The search looked for a formation energy of -1.3728 eV/atom, within 0.0300 eV/atom, among 8 crystals that contain nitrogen. Each candidate was calculated in turn in the unnamed plane-wave code at the r2SCAN+D3(BJ)-ATM+SOC level.

Values of mean nearest-neighbour distance from earlier calculations were available for all candidates and are given below.

| candidate | structure | mean nearest-neighbour distance (Å) |
|---|---|---|
| Hf4CN2 | I-4m2 | 2.23 |
| Zr4CN2 | I-4m2 | 2.26 |
| Ta2NbN3 | R32 | 2.22 |
| TaNb2N3 | R32 | 2.22 |
| InB5N6 | P3m1 | 1.62 |
| Nb4CN2 | I-4m2 | 2.17 |
| Ti4CN2 | I-4m2 | 2.07 |
| ScB5N6 | P3m1 | 1.55 |

Among crystals that contain nitrogen, a larger mean nearest-neighbour distance had mostly gone with a lower formation energy in earlier results. The choice was guided by this. The first candidate was Nb4CN2, whose formation energy came out as -0.9936 eV/atom. To bring the value down, Zr4CN2 was calculated next, its mean nearest-neighbour distance being 2.26 Å and thus larger. The result was -1.4627 eV/atom. A straight line through the last two results put the target at a mean nearest-neighbour distance of about 2.24 Å. Of the remaining candidates, Hf4CN2 came nearest, at 2.23 Å, and it gave -1.4374 eV/atom. A candidate with a smaller mean nearest-neighbour distance was needed because the result was too low. Ta2NbN3, with 2.22 Å, gave -1.3791 eV/atom. The search ended here, since this was the crystal that had been sought.